We want the lattice parameter c of GaAlP2 (R3m) to come to 18.502 Å, within 0.020 Å, by changing the pressure. Calculations with PBEsol in VASP show when it does. Only the settings 0, 1.5, 3 and 6 GPa are available for runs.

We start at 0 GPa and get 18.895 Å. The current value is too high. Since pressure usually shortens the lattice parameters, we choose 1.5 GPa, and the result is 18.789 Å. A linear estimate from the last two runs points to about 5.6 GPa, so we run at 6 GPa, the closest setting, and get 18.512 Å. That is close enough to the target of 18.502 Å, and we are done after three runs.

The runs described above appear below in the same order as they were made.

```
pressure (GPa)   c (Å)
0               18.895
1.5             18.789
6               18.512
```